Using PBEsol in SIESTA, we calculate the formation energy of 16 crystals that contain silicon one after another until one reaches -0.94 eV/atom within 0.10 eV/atom. We collect the volume per atom of the candidates, taken from earlier calculations, in the following table.

```
candidate,structure,volume per atom (Å³)
CoPdSi2,P2_1,12.23
TiSi3O8,C222,9.36
TiVSi2,P2_1/m,13.74
TiSi,zinc blende,23.58
TiPt3Si3Ge,Pm,15.52
TiNbSiGe,Pmm2,15.53
NiPt2Si6,Immm,15.07
ZrSi4GeN8,C2/m,9.63
SiGe,NiAs type,18.01
Pt2Ru2Si3Ge,Pm,14.42
Si7Ge2Sn7,P3m1,26.63
HfTa3Si4,Pmm2,16.03
Si4GeSnN8,Pm,11.81
HfNiSi2Ge2,F222,15.16
Ni7RuSi8,Cm,12.12
Lu2SiGeO7,Cm,12.99
```

Among crystals that contain silicon, a larger volume per atom mostly goes with a higher formation energy in earlier results. We use this trend to choose the next candidate.

Starting with NiPt2Si6, we find a formation energy of -0.45 eV/atom.

Being above the target, this points to a crystal with a smaller volume per atom, and CoPdSi2, at 12.23 Å³, yields -0.51 eV/atom.

To bring the value down, we select ZrSi4GeN8, whose volume per atom of 9.63 Å³ is smaller, and obtain -0.99 eV/atom.

This crystal is the one sought, and the search ends.